The task is to find the biaxial strain in the (100) plane that brings the mean nearest-neighbour distance of Si5Ge3C4 (Pm) to 1.952 Å, within 0.002 Å. Each run uses r2SCAN in GPAW. Only the settings -2.4, -1.2, 0, +1.2 and +2.4 % are available for this search.

The initial setting is −2.4 %, and the result is 1.915 Å. The current value is too low. It is known that stretching a crystal usually moves its atoms apart. This points the search to −1.2 %, and the run there gives 1.924 Å.

By a linear estimate from the last two runs, the target lies at about +2.5 %. At the nearest setting, +2.4 %, the result is 1.951 Å. This result is close enough to 1.952 Å, and the search ends after three runs.

The following table gives all runs in the order in which they were made.

| strain (%) | mean nearest-neighbour distance (Å) |
|---|---|
| −2.4 | 1.915 |
| −1.2 | 1.924 |
| 2.4 | 1.951 |